The question is this. At which biaxial strain in the (100) plane does the density of Zn5Cd5Te8S2 (Cm) reach 5.56 g/cm³, within 0.01 g/cm³? We answer it with calculations using Stillinger-Weber in LAMMPS. The choice is restricted. Runs are possible at -1, 0, +1 and +2 %, and not at values in between.

At 0 %, the starting point, the value comes out as 5.63 g/cm³. Here the result is too high. Since stretching a crystal usually lowers its density, we can tell where to look rather than guess. The next run uses +1 %, and it yields 5.56 g/cm³. This meets the target of 5.56 g/cm³ within the tolerance. The search took two runs.